For KSn2Cl5 (I4/mcm), the pressure is to be found at which the density comes to 3.432 g/cm³ ± 0.030 g/cm³. Each setting is calculated with PBE in VASP. The possible settings for a run are limited to 0, 1, 2 and 4 GPa, so the answer has to be found among these values.

We begin at 0 GPa, which yields 3.195 g/cm³. The value so far is too low. Since pressure raises the density, the next run moves to 1 GPa, which gives 3.429 g/cm³. That is within the tolerance, and no further run is needed.